Among 13 crystals that contain indium, the aim was a band gap of 0.9 eV to within 0.2 eV. Each candidate was calculated in turn with GLLB-SC in GPAW. Before these calculations, the crystal structures were relaxed with PBEsol. Each candidate's mean atomic mass, known beforehand, is listed here.

| candidate | mean atomic mass (u) |
|---|---|
| ScInN2 (P-6m2) | 46.9 |
| Al2In2BAs5 (Cm) | 66.9 |
| Ga3InP4 (Cm) | 56.0 |
| In2S3 (Cc) | 65.2 |
| TaInO4 (I4_1/amd) | 60.0 |
| Sc2Al2GaInN6 (C2) | 34.4 |
| KInTe2 (I4/mcm) | 102.3 |
| Ga2InSbP2 (I-4m2) | 73.0 |
| GaInP2 (P-4m2) | 61.6 |
| Al3InSb4 (P-43m) | 85.4 |
| TaNbIn2O8 (P2) | 52.6 |
| In2O3 (C2/m) | 55.5 |
| In2Si2O7 (C2/m) | 36.2 |

We relied on a trend seen earlier for crystals that contain indium, where those with a higher mean atomic mass mostly had a smaller band gap.

The band gap of Sc2Al2GaInN6, the first candidate, was 3.7 eV. Since the result was too high, we chose GaInP2, with a higher mean atomic mass of 61.6 u. It gave 1.9 eV. Following a straight line through the last two points to a mean atomic mass of about 76.7 u, we chose Ga2InSbP2 (73.0 u). The result was 0.5 eV. A straight line through the last two results put the target at a mean atomic mass of about 69.7 u. Of those left, Al2In2BAs5 came nearest, at 66.9 u, and gave 0.8 eV. This was the crystal the search had been looking for, found after four runs.